Among 8 crystals of space group P2/m that contain sulfur, we seek one with a density of states near the Fermi level of 0.404 states/eV per atom to within 0.010 states/eV per atom, calculating the density of states near the Fermi level with PBE in SIESTA 5.4.2 for one candidate at a time.

Known values of the mean atomic mass for all candidates are summarised as follows.

| candidate | mean atomic mass (u) |
|---|---|
| FeReS4 | 61.72 |
| Cr2CuS4 | 42.25 |
| NaCrWS4 | 55.30 |
| Li2TiNiS4 | 31.09 |
| NiReS4 | 62.19 |
| ZnReS4 | 63.31 |
| CrReS4 | 61.07 |
| NaNbCrS4 | 42.30 |

In the case of crystals of space group P2/m that contain sulfur, earlier work shows that a higher mean atomic mass is largely associated with a higher density of states near the Fermi level, and the search is steered accordingly.

ZnReS4 is calculated first and gives 0.509 states/eV per atom.

Since the result lies above the target, the next candidate should have a lower mean atomic mass. The choice is NaCrWS4 (55.30 u), giving 0.303 states/eV per atom.

Joining the two most recent results with a straight line indicates a mean atomic mass of roughly 59.23 u. CrReS4, at 61.07 u, is the closest remaining choice and returns 0.405 states/eV per atom.

The target is reproduced within the tolerance, and this crystal is accordingly selected.